This study searches for the strain along [111] under uniaxial stress that brings the uniaxial stress of Cs2PdF6 (Fm-3m) to -0.42 GPa, to within 0.04 GPa, using r2SCAN calculations in VASP. Runs can be performed at -2, -1, +1 and +2 %, and at no settings in between.

At +1 %, the first calculation gives a value of 0.20 GPa.

At this point the result is too high. It is known that more stretching needs more tensile stress. This points the search toward -1 %, where the value is -0.21 GPa.

From the last two runs, a linear estimate puts the target at about -2.0 %. The closest setting available is -2 %, and there the result is -0.42 GPa.

This is within the tolerance of the target, so the search ends here.

For reference, the runs described so far are listed below in the order of calculation.

| strain (%) | uniaxial stress (GPa) |
|---|---|
| 1 | 0.20 |
| -1 | -0.21 |
| -2 | -0.42 |